To find the biaxial strain in the (100) plane at which the volume per atom of SrH4O3 (Pmc2_1) is 9.269 Å³, within 0.020 Å³, I ran a series of calculations with PET-OMat-S+D3(BJ) in UPET. The settings open to us are -1.6, -0.8, 0, +0.8 and +1.6 %, and no other values can be run.

My starting point was 0 %, and the result there was 9.354 Å³. Since the value was too high and stretching a crystal usually gives it more volume, the sensible next step was -1.6 %. It gave 9.161 Å³. The last two runs, joined by a straight line, point to about -0.70 %. I ran the nearest setting available, -0.8 %, which came out at 9.256 Å³. Since this lies within the tolerance, the search was complete after three runs.